# On the biaxial strain in the (001) plane required for a prescribed in-plane stress of CaS (rock salt)

This study seeks the biaxial strain in the (001) plane that brings the in-plane stress of CaS (rock salt) to 1.81 GPa, within 0.20 GPa, by means of PBE calculations with GPAW 26.7.0. The set of settings at which runs were possible comprises -1.5, -0.75, +0.75 and +1.5 % and no others.

We begin at -1.5 %, which gives -2.29 GPa. The value obtained so far is too low. Since more stretching needs more tensile stress, the next run used -0.75 %, which gave -1.09 GPa. From a linear estimate through the last two points, the target is expected near +1.06 %. We therefore run at +0.75 %, the closest available setting, and obtain 0.99 GPa. The straight line through the preceding two runs meets the target at roughly +1.34 %. At the nearest available setting, +1.5 %, the result is 1.88 GPa. With this result inside the tolerance, the search is complete after four runs in total.